Here the search is over 11 crystals that contain mercury for a band gap of 3.000 eV, allowing 0.090 eV. The calculations are done one at a time with r2SCAN+D3(BJ) in the unnamed plane-wave code. The table below lists the volume per atom of each candidate, as known from earlier calculations.

| candidate | volume per atom (Å³) |
|---|---|
| MgHg4S5 (I-4m2) | 24.9 |
| HgH4C3NCl2 (P-1) | 13.7 |
| Zn3Hg3Te2Se3S (P31m) | 26.8 |
| ZnHgSn2O4 (P4/nmm) | 15.1 |
| Hg3TeS2 (I-4m2) | 28.5 |
| HgH14C14N2Cl2O (P-1) | 10.9 |
| Cd4Hg2Te3Se3 (P3m1) | 31.6 |
| AgHgAsS3 (Cc) | 21.9 |
| GaHgSbTe (R3m) | 31.4 |
| MgZnHgTe3 (Imm2) | 31.9 |
| Zn4Hg4SeS7 (P3m1) | 22.7 |

In crystals that contain mercury, the volume per atom and band gap have tended to move in opposite directions in earlier results: a larger volume per atom mostly means a smaller band gap. That guides the search. The first candidate, Cd4Hg2Te3Se3, gives 0.000 eV. This is too low. Going to a smaller volume per atom leads to HgH4C3NCl2, at 13.7 Å³, which gives 2.952 eV. This crystal matches the target within tolerance, which ends the search.